This section records a search among 12 crystals of space group Pm that contain sulfur for one with a volume per atom of 27.91 Å³, within 0.60 Å³. Each candidate was calculated in turn with PBEsol in VASP 6.6.1. The mean atomic mass of each candidate is already known and is listed below.

\begin{tabular}{lr}
\hline
candidate & mean atomic mass (u) \\
\hline
Cd5Te3SeS & 105.59 \\
Mg8Cd2TeSeS8 & 44.12 \\
Cd3HgTe3S & 119.08 \\
K2H2SO & 21.38 \\
Mg3HgSeS3 & 56.08 \\
Mg2ZnCdTeSO2 & 52.26 \\
Mg5ZnTeSe3S2 & 51.29 \\
Cd6TeSe3S2 & 91.92 \\
Cd2Hg2TeSe2S & 117.95 \\
LiAuH2S2 & 45.01 \\
Fe2SeS3 & 47.81 \\
Hg6TeSe3S2 & 136.01 \\
\hline
\end{tabular}

I relied on a trend seen in earlier results for crystals of space group Pm that contain sulfur: where the mean atomic mass is higher, the volume per atom is mostly larger as well. My first calculation was for K2H2SO. The result is 19.14 Å³. Too low, so I looked for a higher mean atomic mass and took Mg3HgSeS3 (56.08 u). The result is 24.04 Å³. A straight line through the last two results puts the target at a mean atomic mass of about 83.49 u. Of the remaining candidates, Cd6TeSe3S2 comes nearest, at 91.92 u. It gives 27.95 Å³. I therefore take this crystal as the answer to the search, after three runs in total.